Finding the biaxial strain in the (10-10) plane that gives SnGeSiC (R3m) a chosen mean nearest-neighbour distance

Calculations with PBE in VASP seek the biaxial strain in the (10-10) plane at which the mean nearest-neighbour distance of SnGeSiC (R3m) equals 2.164 Å, within 0.002 Å. Runs can be made at -2.4, -1.2, 0, +1.2 and +2.4 % only.

At +2.4 %, the first result is 2.192 Å.

The result so far was too high. Since stretching a crystal usually moves its atoms apart, the next run used +1.2 %. It gave 2.186 Å.

A straight line through the last two runs reaches the target at about -3.2 %. The nearest available setting is -2.4 %. It gives 2.150 Å.

By a linear estimate, the target lies at about -1.0 %. The run is made at -1.2 %, the nearest possible setting. It yields 2.165 Å.

The result lies within the tolerance. No further runs were needed.